Adjusting strain along [100] under uniaxial stress to reach a set volume per atom for ReMoSe4 (Cm)

The volume per atom of ReMoSe4 (Cm) is to be brought to 20.171 Å³ (tolerance 0.030 Å³) by varying the strain along [100] under uniaxial stress. Each run uses rev-vdW-DF2 in VASP. Only the following settings are open for runs: -3.6, -2.4, -1.2 and 0 %.

The first calculation, at 0 %, yields 20.329 Å³. So far the value is too high. The next run uses -2.4 %, chosen because stretching a crystal usually gives it more volume. It gives 19.984 Å³. A straight line through the last two runs reaches the target at about -1.1 %. Nearest available setting -1.2 %: 20.154 Å³. That meets the target 20.171 Å³ within tolerance. Search stopped after three runs.